Screening films with (001) faces by electron affinity

The question is which of 14 films with (001) faces has an electron affinity of 0.946 eV, within 0.100 eV. The electron affinity is calculated with HSE06@PBE in GPAW, one candidate at a time. The structures used here come from an earlier relaxation with PBEsol. Earlier calculations give the band gap for every candidate. They are listed here.

```
candidate        crystal structure                     film  band gap (eV)
LiAlO2(001)               P4_12_12                    6.3 Å           5.52
Ba2Ca3Cl10(001)                  –  10 Å, Ba at the surface           5.33
SrS(001)                 rock salt                   14.9 Å           3.50
Bi2O3(001)                    Pccn                    5.6 Å           2.53
NaCl(001)                rock salt                    8.4 Å           6.35
Sr2PdO3(001)                     –  13 Å, Sr at the surface           2.10
ZnWO4(001)                    P2/c                    9.9 Å           4.76
AlH3(001)                     Pnnm                    8.6 Å           3.31
ZrNF(001)                   P2_1/c                    7.9 Å           2.39
ZrS2(001)                   P2_1/c                   15.6 Å           1.93
SnO2(001)                 P4_2/mnm                    4.8 Å           2.05
Zn3Cd2F10(001)                   –   8 Å, Cd at the surface           5.28
RbLiF2(001)                   C2/c                    3.9 Å           6.98
MgZr2O5(001)                  Cmcm                    5.2 Å           5.06
```

Among films with (001) faces, a larger band gap usually goes with a smaller electron affinity. The search uses this to pick the next candidate.

The first candidate is ZnWO4(001). Its electron affinity comes out as 4.291 eV.

The last result is too high. A larger band gap should help, so NaCl(001) (6.35 eV) is calculated. It gives 1.377 eV.

A linear estimate from the last two results points to a band gap near 6.59 eV. The closest remaining candidate is RbLiF2(001) (6.98 eV). Its result is 0.864 eV.

The result is within the tolerance of the target. This crystal is the answer, found after three runs.